The runs below search 8 crystals of space group Ama2 that contain tellurium for one with a volume per atom of 27.278 Å³, within 0.200 Å³. Candidates are taken in turn, and each is calculated with r2SCAN in VASP.

For every candidate, the mean atomic mass is known in advance and is listed in the following table.

| candidate | mean atomic mass (u) |
|---|---|
| In2HgTe4 | 134.4 |
| Cu2HgSiTe4 | 108.3 |
| CdCu2SnTeSe3 | 90.3 |
| BaMgTe2O7 | 48.1 |
| Cu2HgSnTe4 | 119.6 |
| Cu2HgGeTe4 | 113.8 |
| ZnCu2GeTe4 | 96.9 |
| CdCu2GeTe4 | 102.8 |

In earlier results for crystals of space group Ama2 that contain tellurium, a larger volume per atom mostly appears together with a higher mean atomic mass, and the search used this relation to decide which candidates to calculate.

1. For In2HgTe4, the first crystal tried, the result is 36.416 Å³.
2. The result is too high. A crystal with a lower mean atomic mass is chosen next, namely ZnCu2GeTe4, with 96.9 u, and the calculation gives 27.201 Å³.

This crystal is the one that was looked for, and the search stopped here.